The target was a band gap of 1.429 eV, within 0.200 eV. The candidates were 11 crystals of four elements. I calculated one at a time, with AM05 in Quantum ESPRESSO 7.5. The structures were relaxed first, with HSE06. These calculations used them as they were.

Each candidate's mean atomic mass was already available:

<table>
<tr><th>candidate</th><th>structure</th><th>mean atomic mass (u)</th></tr>
<tr><td>Sr2HfTiO6</td><td>P4/mmm</td><td>50</td></tr>
<tr><td>Ba2RuBiO6</td><td>Fm-3m</td><td>68</td></tr>
<tr><td>LaYSi2O7</td><td>C2</td><td>36</td></tr>
<tr><td>Au2SiPbS4</td><td>I222</td><td>95</td></tr>
<tr><td>AlCdAgTe3</td><td>Cm</td><td>105</td></tr>
<tr><td>La2ScInO6</td><td>C2/m</td><td>53</td></tr>
<tr><td>Ca2HfTiO6</td><td>P4/mmm</td><td>40</td></tr>
<tr><td>ZnCdSn2O6</td><td>R3</td><td>51</td></tr>
<tr><td>SrAu2SiS4</td><td>I222</td><td>80</td></tr>
<tr><td>Sc2GeSnO7</td><td>Cm</td><td>36</td></tr>
<tr><td>RuPb2BiO6</td><td>Fm-3m</td><td>82</td></tr>
</table>

Earlier results help here. For crystals of four elements, those with a higher mean atomic mass mostly show a smaller band gap. So the mean atomic mass guides the search.

I started with Ca2HfTiO6, which gave 1.753 eV.

Too high. Next was Sr2HfTiO6, with a higher mean atomic mass of 50 u. The result was 1.886 eV.

Sr2HfTiO6 went the wrong way, despite the rule of thumb. Mean atomic mass clearly isn't the whole story. The search continued. To bring the value down, I picked La2ScInO6, with a higher mean atomic mass (53 u), and got 4.231 eV.

With La2ScInO6 the result moved the wrong way. So mean atomic mass isn't the only factor. I continued from there. Since the value is too high, the next candidate should have a higher mean atomic mass. Au2SiPbS4, with 95 u, gives 1.565 eV.

That matches 1.429 eV within the tolerance. This is the one. It took four runs.